We search for the biaxial strain in the (001) plane at which the Fermi velocity of ZnNi (P4/mmm) equals 6.88 ×10⁵ m/s within 0.02 ×10⁵ m/s, using PBE in CP2K 2026.2. Runs can only be done at -2.4, -1.6, -0.8 and 0 %. Nothing in between is available.

We start at 0 % and obtain 7.19 ×10⁵ m/s. With the first run at an extreme setting giving too high a value, there was only one way to go, and -0.8 % was run next, giving 7.07 ×10⁵ m/s. Joining the last two results by a straight line gives about -2.07 % for the target. At -2.4 %, the nearest setting, the result is 6.70 ×10⁵ m/s. A straight line through the two latest runs crosses the target at about -1.62 %. The run at -1.6 %, nearest to this, gives 6.89 ×10⁵ m/s. This lies within the tolerance, and the search ends.

All runs from this section appear below in the order of calculation.

| strain (%) | mean Fermi velocity (×10⁵ m/s) |
|---|---|
| 0 | 7.19 |
| -0.8 | 7.07 |
| -2.4 | 6.70 |
| -1.6 | 6.89 |